# Finding a crystal with a given transverse speed of sound among crystals that contain barium

Our goal is a crystal with a transverse speed of sound of 3.479 km/s, allowing 0.070 km/s either way. There are 13 crystals that contain barium to choose from, and each calculation, done with MACE-MPA-0 in MACE, covers one of them.

Earlier calculations give the volume per atom for each candidate, as listed here.

| candidate | structure | volume per atom (Å³) |
|---|---|---|
| Ba2WTeO8 | I-4 | 17.7 |
| BaSrNb2O6 | P4/mmm | 13.9 |
| Ba4HfNb3O12 | Im-3m | 14.5 |
| Ba3PN | Pm-3m | 31.2 |
| Ba2GeSnO6 | P4/mmm | 13.6 |
| BaSrZr2O6 | Amm2 | 15.1 |
| BaTiO3 | cubic perovskite | 13.1 |
| BaSrZrSnO6 | P4/nmm | 14.7 |
| BaPbSO6 | F-43m | 16.8 |
| Ba2TiPbO6 | Amm2 | 15.3 |
| Ba4TaGaO8 | C2/m | 16.4 |
| Ba3Nb2PbO9 | P-3m1 | 16.7 |
| Ba2ZrTaO6 | Fm-3m | 14.8 |

To choose the next candidate, we use a trend from earlier results for crystals that contain barium: where the volume per atom is larger, the transverse speed of sound is mostly lower.

We start with Ba4HfNb3O12, which gives 3.284 km/s.

Being below the target, the result points to a smaller volume per atom. For BaTiO3 (volume per atom 13.1 Å³), the calculation gave 4.212 km/s.

Drawing a straight line through the last two points, we expect the target near a volume per atom of 14.2 Å³. The closest candidate left is BaSrNb2O6, at 13.9 Å³. Its result is 3.465 km/s.

The result is close enough, so the search can stop here with this crystal.